Question: at which share of Cl replaced by I does the lattice parameter a of Cr2Br3Cl3 (single layer) reach 6.6845 Å, within 0.0200 Å? We answer this with MS2 calculations in GPAW. Runs can be done at 0, 33.3, 66.7 and 100 % and nowhere else. Any answer has to come from one of these settings.

At 33.3 %, the first calculation gives 6.4138 Å. We are below the target. With one point the direction is unclear, so the next run is at 0 %. It yields 6.2074 Å. A straight line through the last two points hits the target near 77 %. Running at 66.7 %, the closest setting, gives 6.5427 Å. From a linear estimate, the target lies at about 95 %. We pick 100 %, the nearest available setting, and get 6.6984 Å. That is close enough to 6.6845 Å. We stop after four runs.